**Finding the biaxial strain in the (001) plane that gives TiTaSiGe (Pmmm) a chosen density**

At what biaxial strain in the (001) plane is the density of TiTaSiGe (Pmmm) equal to 8.813 g/cm³, within 0.020 g/cm³? PBEsol calculations in GPAW give the answer. The available settings are -4.5, -3, -1.5 and 0 %, and no others can be run.

A run at −1.5 % yields 8.953 g/cm³.

So far the result is too high. Because stretching a crystal usually lowers its density, the search moves to 0 %, which gives 8.818 g/cm³.

The result lies within the tolerance, so no further run is needed.